Reflectance at 589 nm of CS2 (Cmce) as a function of pressure

Aim: find the pressure at which CS2 (Cmce) has a reflectance at 589 nm of 12.95 %, within 0.20 %. Method: r2SCAN+D3(BJ) (shifted to the DD-r2SCANH gap), run in VASP. The available settings are 0, 0.5, 1 and 2 GPa, and no others.

Starting at 0 GPa, the value comes out at 10.27 %. The first run used the setting at one end of the range, and its value was too low. Only settings on one side remain, so 0.5 GPa is next. It gives 11.72 %. The last two runs, joined by a straight line, point to about 0.92 GPa. The run is made at 1 GPa, the nearest setting, and gives 12.90 %. That is within the tolerance, so the search ends here.

For reference, the runs above in the order they were made.

```
pressure (GPa)  reflectance at 589 nm (%)
0                                   10.27
0.5                                 11.72
1                                   12.90
```